The question here is at which pressure the volume per atom of Li2TiPbO4 (I-4m2) reaches 12.18 Å³, within 0.04 Å³. We answer it with PBEsol calculations in VASP 6.6.1. The available settings are limited to 0, 2, 4 and 6 GPa.

The first calculation is done at 0 GPa. It comes out at 12.27 Å³. Our current value is too high, and pressure lowers the volume per atom. The search therefore moves to 4 GPa, which gives 11.88 Å³. Between 0 GPa and 4 GPa the value passes the target. Trying 2 GPa, inside that range, we get 12.07 Å³. Here the search finds no suitable setting. Neighbours 0 GPa and 2 GPa give results on either side of 12.18 Å³, and both are outside the tolerance. The best we can do is 0 GPa, at 12.27 Å³. Interpolating in a straight line between the two results, the target would be reached at about 0.9 GPa.